The aim is to find the biaxial strain in the (010) plane that brings the maximum zone-centre phonon frequency without LO shift of MoB (Cmcm) to 682.2 cm⁻¹ within 2.0 cm⁻¹. We calculate this with r2SCAN in VASP. We compute this quantity only at -0.5, 0, +0.5 and +1 %.

Starting at 0 %, we obtain a value of 697.5 cm⁻¹. Being too high, this result needs a second run to indicate the direction. At +0.5 %, we obtain 681.4 cm⁻¹. The result meets the tolerance, and no further runs are needed. By interpolation between the runs, the exact target of 682.2 cm⁻¹ corresponds to about +0.475 %.